Matching a target maximum zone-centre phonon frequency without LO shift within crystals of three elements

Which of these 11 crystals of three elements has a maximum zone-centre phonon frequency without LO shift of 206.8 cm⁻¹, within 20.0 cm⁻¹? I answered this with PET-MAD-S 1.6 calculations in UPET, one candidate after another. Below is the volume per atom of each candidate, taken from earlier calculations.

```json
[
  {"candidate": "Si4GeC5", "structure": "Cm", "volume per atom (Å³)": 10.65},
  {"candidate": "In6AsP5", "structure": "Cm", "volume per atom (Å³)": 26.16},
  {"candidate": "In7Sb6As", "structure": "R3m", "volume per atom (Å³)": 33.98},
  {"candidate": "RuWN2", "structure": "P6_3/mmc", "volume per atom (Å³)": 9.96},
  {"candidate": "Pt2SiGe", "structure": "Pm", "volume per atom (Å³)": 15.80},
  {"candidate": "AuSbTe2", "structure": "R3m", "volume per atom (Å³)": 27.57},
  {"candidate": "MgPbS2", "structure": "P4/mmm", "volume per atom (Å³)": 22.91},
  {"candidate": "ZrTi5N6", "structure": "C2/m", "volume per atom (Å³)": 10.03},
  {"candidate": "Zr4GeP7", "structure": "Pm", "volume per atom (Å³)": 17.10},
  {"candidate": "K6NCl3", "structure": "Fm-3m", "volume per atom (Å³)": 35.42},
  {"candidate": "Ta3VC2", "structure": "P3m1", "volume per atom (Å³)": 13.11}
]
```

Among crystals of three elements, a larger volume per atom has mostly gone with a lower maximum zone-centre phonon frequency without LO shift in earlier results, so I let that guide which candidate to try.

1. My first calculation is for ZrTi5N6. The result is 595.2 cm⁻¹.
2. To bring the value down I go to a larger volume per atom: In6AsP5 at 26.16 Å³ gives 327.3 cm⁻¹.
3. Drawing a straight line through the two most recent results, the target corresponds to a volume per atom of roughly 33.42 Å³. Of the candidates left, In7Sb6As (33.98 Å³) is nearest, and its result is 210.2 cm⁻¹.

The result is close enough to 206.8 cm⁻¹, which makes this the crystal I was after.